## Selection by density of states near the Fermi level within a set of crystals that contain zirconium

Using r2SCAN in GPAW, we calculated the density of states near the Fermi level for one candidate at a time in order to find which of 13 crystals that contain zirconium reaches 0.091 states/eV per atom within 0.010 states/eV per atom. The table below gives the volume per atom of every candidate as known from previous calculations.

| candidate | structure | volume per atom (Å³) |
|---|---|---|
| ZrTiSi2Ge2 | C2 | 16.171 |
| ZrHfCo4Ge4 | Cmmm | 14.332 |
| ZrHf2NbSi4 | Pmm2 | 17.375 |
| Zr6FeTe2 | P-62m | 21.109 |
| ZrTaNb2N4 | P-6m2 | 10.909 |
| ZrZnCu2 | Heusler | 14.642 |
| ZrW2C3 | Immm | 11.086 |
| ZrTiWSi6 | P2 | 14.593 |
| ZrNbWC3 | P3m1 | 11.415 |
| ZrNiRuSi2 | I-4m2 | 14.511 |
| ZrB2 | P6/mmm | 10.262 |
| ZrTaNb2N4 | P3m1 | 10.908 |
| ZrHf2MoN4 | P4mm | 11.443 |

The selection relied on a trend seen in earlier results for crystals that contain zirconium, in which a larger volume per atom usually accompanies a higher density of states near the Fermi level.

For the first candidate, Zr6FeTe2, the calculation gave 0.795 states/eV per atom.

The result lies above the target. The next candidate, ZrB2, has a smaller volume per atom (10.262 Å³) and gave 0.095 states/eV per atom.

This crystal thus satisfies the target of 0.091 states/eV per atom and concludes the search.